This example shows how to search for the biaxial strain in the (100) plane that brings the volume per atom of Li4Cu2GeSb (P-4m2) to 15.2 Å³, within 0.1 Å³. Each run is a MACE-MPA-0 calculation in MACE. Runs are possible at 0, +1.2, +2.4 and +3.6 %, and at no other settings in between or beyond these.

The first run, at 0 %, gives 14.6 Å³. At the moment the value is too low. It helps to recall that stretching a crystal usually gives it more volume. Following this, we choose +2.4 %, and the result is 15.2 Å³. That falls within the tolerance, and the search is complete.